Pressure required for a target basal-plane Drude plasma energy in ZrB2 (P6/mmm)

At which pressure does the basal-plane Drude plasma energy of ZrB2 (P6/mmm) come to 4.499 eV, within 0.007 eV? Calculations with RPBE in VASP 6.6.1 answer this. Runs are possible at 0, 2.5, 5 and 10 GPa and at no other setting.

At 0 GPa, the first calculation gives 4.428 eV. The starting setting sat at the edge of what is available, and the value it produced is too low. That leaves only settings on one side. Running 5 GPa next gives 4.500 eV. The value falls within the tolerance of the target, which completes the search in two runs.